To find the thickness of a film with (001) faces at which TiW (P2_1/m) has a mean nearest-neighbour distance of 2.6677 Å (within 0.0050 Å), I did a series of PET-MAD-S 1.6 runs with UPET 0.3.1. Bear in mind that the only settings available for runs are 5.1, 10.3, 15.4 and 20.5 Å.

To begin with I did a run at 5.1 Å and got 2.5574 Å.

The first run used a setting at one end of the range, and its result was too low. That leaves only the settings on one side, so I tried 15.4 Å next, which gave 2.6526 Å.

The change was in the right direction, only too small. The next run, further on at 20.5 Å, gave 2.6654 Å.

That falls within the tolerance, so no further runs were needed.